**Search among crystals that contain indium for a target volume per atom**

Of 16 crystals that contain indium, one was sought with a volume per atom of 27.536 Å³, within 0.600 Å³. The volume per atom was calculated candidate by candidate, using MS2 in VASP. Listed below is the mean atomic mass of each candidate, known in advance.

| candidate | mean atomic mass (u) |
|---|---|
| ScInPt2 (Heusler) | 137 |
| TaInO4 (P2/c) | 60 |
| Al3InP3N (Pmm2) | 38 |
| K2InBO4 (F-43m) | 33 |
| In4AsP3 (P-43m) | 78 |
| In3PN2 (Cm) | 67 |
| TaInSn2O6 (P4/mmm) | 63 |
| InSb (rock salt) | 118 |
| ScInN2 (R3m) | 47 |
| Y2GaInO6 (P-6m2) | 46 |
| ScAl2In2N5 (R3m) | 40 |
| TaNbIn2O8 (P2) | 53 |
| Y2GaInN4 (I-4m2) | 52 |
| YAlInN3 (C2/m) | 45 |
| GaInP2 (P-4m2) | 62 |
| InP (NiAs type) | 73 |

The next candidate was chosen using earlier results for crystals that contain indium, in which a higher mean atomic mass mostly came with a larger volume per atom.

The search began with In3PN2. Result: 18.602 Å³.

Result too low. Moved to a higher mean atomic mass with InSb (118 u): 27.271 Å³.

That matched the target of 27.536 Å³ within the tolerance, and the search among crystals stopped here.